**Selecting one of the crystals of space group P3m1 by its minimum direct gap**

Among 15 crystals of space group P3m1, we look for one with a minimum direct gap of 1.715 eV within 0.080 eV. The minimum direct gap is calculated for one candidate at a time with PBE in Quantum ESPRESSO. The crystal structures had been relaxed beforehand with a different method, PBEsol.

The table gives the known mean atomic mass for every candidate.

```
candidate   mean atomic mass (u)
Mg3Zn2CdO6                  34.3
Y3GaN4                      49.1
YSc2Ga3N6                   39.3
Cd4Hg2SeS5                  90.8
ZnSiN2                      30.4
B3AsPN                      25.4
NaSbTe2                    100.0
GaIn2BN4                    45.8
GaInP2                      61.6
Al2InP3                     43.6
Ga3InB2N6                   35.8
AlGa2N3                     34.7
Al2CS                       24.5
Cd4HgS5                     81.1
ScBN2                       20.9
```

Among crystals of space group P3m1, a higher mean atomic mass mostly goes with a smaller minimum direct gap. This is known from earlier results. We use it to choose the next candidate. The first calculation, for Y3GaN4, gives 1.278 eV. This result is too low, so the next candidate should have a lower mean atomic mass. It is Mg3Zn2CdO6, with a mean atomic mass of 34.3 u, and gives 1.676 eV. This crystal is the one that was sought. Its value matches the target of 1.715 eV within the tolerance.